**GaP (wurtzite): ionisation energy controlled by thickness of a film with (11-20) faces**

At which thickness of a film with (11-20) faces does GaP (wurtzite) attain an ionisation energy of 5.465 eV, to within 0.010 eV? This was determined from PBEsol+D3(BJ) calculations performed with GPAW 26.7.0. All structures used here were relaxed beforehand with PBE. Calculations are available only at the following settings: 5.8, 7.8, 9.7 and 11.6 Å.

The first setting, 11.6 Å, gives a value of 5.401 eV. The first run used the extreme setting and returned a value that was too low. This left settings on a single side of it, of which 9.7 Å was tried next. The result was 5.464 eV. This agrees with the target of 5.465 eV within the tolerance, and the search ends after two runs.